## Matching the lattice parameter a of SiPb2N2Cl2 (C2/m) to a target through the pressure

Question: which pressure gives SiPb2N2Cl2 (C2/m) a lattice parameter a of 11.2325 Å, to within 0.0010 Å? Runs with the unnamed plane-wave code at the rVV10 level settle it. Runs are available only at 0, 2, 4 and 6 GPa.

At 0 GPa, the starting value is 11.1078 Å.

Since the first run was already at an end of the range and came out too low, all remaining settings lie on one side. 4 GPa is next and gives 11.2300 Å.

The step helped but fell short. A run further on, at 6 GPa, gives 11.2331 Å.

After three runs, 6 GPa gives 11.2331 Å, which meets the target.